**A target minimum direct gap in crystals of four elements**

The goal: among 9 crystals of four elements, find a minimum direct gap of 2.7 eV. Within 0.1 eV is fine. The minimum direct gap comes from LDA, run in GPAW 26.7.0, candidate by candidate.

The table below shows the volume per atom for each candidate. We have these from earlier calculations.

```
candidate          volume per atom (Å³)
ScNbPb2O6 (Amm2)                   13.2
Zn3CdSeS3 (P3m1)                   20.4
BaCaTi2O6 (I-42m)                  11.6
Al2InAsP2 (Imm2)                   22.2
Al5BPN5 (P3m1)                     10.6
AlGa2As2P (I-4m2)                  21.6
LaLuAl2O6 (R32)                    10.2
CdPbSeS (R3m)                      23.0
ZnAlPS (R3m)                       19.3
```

Earlier results on crystals of four elements tell us something. Volumes per atom and minimum direct gaps mostly move in opposite directions there. A larger volume per atom points to a smaller minimum direct gap. That guides the search.

First candidate: LaLuAl2O6. Result: 4.9 eV. Above target. Next is ZnAlPS, whose volume per atom is larger, at 19.3 Å³. We get 2.0 eV. Below target. Next is ScNbPb2O6, whose volume per atom is smaller, at 13.2 Å³. We get 2.7 eV. That is close enough to 2.7 eV. We are done after three runs.